Finding the isotropic strain at which ZrS2 (CdI2 type) reaches a given width of the top valence band

The target is a width of the top valence band of 2.24 eV for ZrS2 (CdI2 type), with a tolerance of 0.02 eV. The setting to be varied is the isotropic strain. All runs use PBE+D3(BJ) in the unnamed code. Runs are possible at -2, -1, 0, +0.5 and +2 %, and at no other setting.

The search starts at -1 %, which gives 2.16 eV. The value is below the target. The direction to move is not yet known, so we try +0.5 %. The result is 2.02 eV.

A linear estimate from the last two results points to about -1.86 %. We take the closest setting, -2 %, and obtain 2.24 eV. The run at -2 % gives 2.24 eV, which meets the target of 2.24 eV. This required three runs.

The following table summarises the runs. The order is that in which they were carried out.

| strain (%) | top valence band width (eV) |
|---|---|
| -1 | 2.16 |
| 0.5 | 2.02 |
| -2 | 2.24 |